Target: a bulk modulus of 54 GPa, within 4 GPa. Candidates: 11 crystals with the zinc-blende structure. Method: PET-OMat-S+D3(BJ) in UPET, one calculation per candidate.

Earlier calculations already give the mean nearest-neighbour distance of each candidate:

```
candidate  mean nearest-neighbour distance (Å)
InP                                       2.55
AlN                                       1.89
GaSb                                      2.65
AlAs                                      2.46
AlSb                                      2.66
MgO                                       1.98
CsF                                       2.85
ZnS                                       2.33
ZrC                                       2.19
MgS                                       2.44
AlP                                       2.36
```

For crystals with the zinc-blende structure, earlier data suggest the mean nearest-neighbour distance and the bulk modulus mostly move in opposite directions: a larger mean nearest-neighbour distance usually means a lower bulk modulus. This steers the search.

The first candidate is AlN, with a bulk modulus of 198 GPa. That is too high, so a crystal with a larger mean nearest-neighbour distance is next: AlSb, whose mean nearest-neighbour distance is 2.66 Å. It gives 54 GPa. That is a match, which ends the search after two runs.